Target: a minimum direct gap of 0.98 eV within 0.04 eV, among 10 crystals of four elements. Each candidate is calculated in turn with PBE+D3(BJ) in GPAW.

For each candidate, the volume per atom from earlier calculations is as follows.

```
candidate    structure  volume per atom (Å³)
AlGaInP3          P3m1                 22.06
ZrHfSe2S2           Pm                 23.11
HfSn3Se6S2        P3m1                 24.52
AlCuI3Br            Cm                 29.39
ZrSn2Se5S         P3m1                 24.69
SrZrI2O2          P4mm                 23.11
PtSn2Se2S4        P3m1                 21.67
Ga4In4Se5S3       P3m1                 25.68
Al2InAs2P         Imm2                 23.57
Bi3SbTe4Se2         Cm                 31.02
```

Earlier results for crystals of four elements show that a larger volume per atom mostly goes with a smaller minimum direct gap. This guides the choice among the candidates.

First candidate: Bi3SbTe4Se2, giving 0.25 eV.

To bring the value up, Ga4In4Se5S3 with a smaller volume per atom (25.68 Å³) is calculated next: 0.61 eV.

Too low. Next is Al2InAs2P, whose volume per atom is smaller at 23.57 Å³, giving 1.53 eV.

A straight line through the last two results puts the target at a volume per atom of about 24.83 Å³. Of those left, ZrSn2Se5S comes nearest (24.69 Å³) and gives 0.82 eV.

The last two results, joined by a straight line, reach the target at a volume per atom of about 24.44 Å³. Of the remaining crystals, HfSn3Se6S2 with 24.52 Å³ is closest. It gives 0.91 eV.

Search ended without a match after five runs. From the results and the search rule, the wanted crystal should have a volume per atom between 23.57 Å³ and 24.52 Å³, but no untried candidate falls in that range. Closest result: HfSn3Se6S2, at 0.91 eV.